Calculations with LAK in VASP 6.6.1 are used to find the biaxial strain in the (001) plane for which NaBr (rock salt) attains a band gap of 5.46 eV, to within 0.01 eV. The settings considered here are restricted to -3.6, -2.4, -1.2 and 0 %.

An initial run is made at 0 % and results in 5.33 eV.

The first calculation used the setting at one end of the range and gave a value below the target. The search was accordingly restricted to the remaining side, where -1.2 % yielded 5.34 eV.

The last step went in the right direction but not far enough, so -3.6 % is tried next. It gives 5.46 eV.

This lies within the tolerance, and the search was concluded after three runs.